Runs with PET-OMAD-S+D3(BJ) in UPET 0.3.1 are used to find a crystal with an elastic constant C12 of 187.2 GPa, within 6.0 GPa. There are 13 crystals of space group I-4 to choose from, and they are calculated one at a time.

Earlier calculations give the formation energy for every candidate. They are listed below.

| candidate | formation energy (eV/atom) |
|---|---|
| AlAgSi2N4 | −0.968 |
| Zn2SiGeP4 | −0.232 |
| GaAg2BSe4 | −0.186 |
| GaAg2BTe4 | 0.074 |
| BiPS4 | −0.351 |
| LiAlSi2N4 | −1.398 |
| InPS4 | −0.482 |
| AlCuSi2N4 | −1.114 |
| Zn2SiGeSb4 | 0.098 |
| Mg2SiSnN4 | −0.935 |
| Al5AsP4 | −0.481 |
| Si5GeC4 | −0.038 |
| SiGe5N8 | −0.408 |

The choice of candidates is guided by earlier results. For crystals of space group I-4, those with a higher formation energy mostly have a lower elastic constant C12.

1. Candidate 1 is AlCuSi2N4, with an elastic constant C12 of 193.5 GPa.
2. The result is too high. So the search turns to a higher formation energy. The choice is AlAgSi2N4, at −0.968 eV/atom. Its result is 188.4 GPa.

The tolerance is met. The search ends after two runs.